Which of 12 crystals that contain tin has a minimum direct gap of 0.861 eV, within 0.050 eV? I worked through them one at a time with rVV10 calculations in the unnamed plane-wave code.

Here are the candidates with their known mean atomic mass:

```
candidate   structure  mean atomic mass (u)
ZrSnSe4         P-3m1                  87.6
Sr2HfSnO6      P4/mmm                  56.8
MgGeSn2O4          Pm                  49.8
Sn4NClF4           Cm                  60.0
CdSnO2         P4/nmm                  65.8
HfSnS4          P-3m1                  70.9
ZnSnO2           P4mm                  54.0
BeSnS2          P-6m2                  48.0
Hf3SnS8         P-3m1                  75.9
Pt3SnSe4S4       P2/m                  95.7
BaSnO2         Cmc2_1                  72.0
SnS              Cmcm                  75.4
```

Earlier results for crystals that contain tin suggest that the minimum direct gap is mostly smaller when the mean atomic mass is higher. That guided my choice. First I calculated Sn4NClF4 and got 1.733 eV. Since the value is too high, the next choice is ZrSnSe4, whose mean atomic mass is higher at 87.6 u. The result is 0.833 eV. That matches 0.861 eV, so this is the crystal I was after, found in two runs.